For TaCu3Se2S2 (Cmm2), which biaxial strain in the (001) plane gives a volume per atom of 20.83 Å³ within 0.07 Å³? Calculations with PBEsol in VASP answer this. We can run at -1, 0, +1 and +2 % and at no other setting.

We begin at 0 % and get 20.98 Å³. The last result was too high. The next step follows because stretching a crystal usually gives it more volume. It is −1 %, which gives 20.64 Å³. No available setting hits the target. 20.83 Å³ lies between the results of the adjacent settings −1 % and 0 %, and both are outside the tolerance. The nearer one is 0 %, at 20.98 Å³. A linear estimate places the target at about −0.4 %.